# Finding a target formation energy among crystals that contain lithium

This section records a search among 10 crystals that contain lithium for one with a formation energy of −1.8710 eV/atom, within 0.0900 eV/atom. Each candidate was calculated in turn with MACE-MPA-0 in MACE 0.3.16. Values of the mean nearest-neighbour distance from earlier calculations are available for all candidates. They are listed here.

```
candidate    structure  mean nearest-neighbour distance (Å)
KLiNbBiO6           R3                               2.0889
Sr2Li2Mg2O5      P-3m1                               2.2376
LiH          rock salt                               1.9986
LiInO           P4_222                               1.9848
Sr4LiMg           I422                               3.6066
CsLiNb2S6          R32                               2.5530
Li4Mg3Hg         Im-3m                               2.9251
LiVGaS4           Imma                               2.3947
LiScO2           P-6m2                               2.0649
LiAg3Rh2O6        C2/m                               2.0478
```

I relied on a trend seen in earlier results for crystals that contain lithium: where the mean nearest-neighbour distance is larger, the formation energy is mostly higher as well. My first calculation was for LiScO2. The result is −3.0174 eV/atom. Too low, so I looked for a larger mean nearest-neighbour distance and took CsLiNb2S6 (2.5530 Å). The result is −0.8134 eV/atom. A straight line through the last two results puts the target at a mean nearest-neighbour distance of about 2.3188 Å. Of the remaining candidates, LiVGaS4 comes nearest, at 2.3947 Å. It gives −0.8143 eV/atom. The result lies above the target, so the next candidate was KLiNbBiO6, with a smaller mean nearest-neighbour distance of 2.0889 Å. Its result is −1.8893 eV/atom. So this is the crystal that the search was meant to find, reached after four runs.